The aim here is to find the share of Sb replaced by As at which the mean nearest-neighbour distance of BSb (zinc blende) reaches 2.0749 Å, within 0.0100 Å. Calculations with PET-OMAD-S in UPET provide the answer. Because runs can only be performed at 0, 25, 50, 75 and 100 %, the question comes down to choosing among these settings.

Starting at 0 %, the calculation returns 2.2618 Å. The search began at the edge of the range, where the result turned out too high. That narrowed the options to settings on one side only, and the following run, with 25 %, gives 2.1687 Å. A straight line through the last two runs reaches the target at about 50 %. The nearest available setting is 50 %, which gives 2.1391 Å. The last step went the right way but not far enough, so the next run goes further, to 75 %. It gives 2.1061 Å. On a linear estimate, the target lies at about 99 %. The nearest setting that can be used is 100 %, and it gives 2.0690 Å. This is within the tolerance of the target value, so no further runs are needed.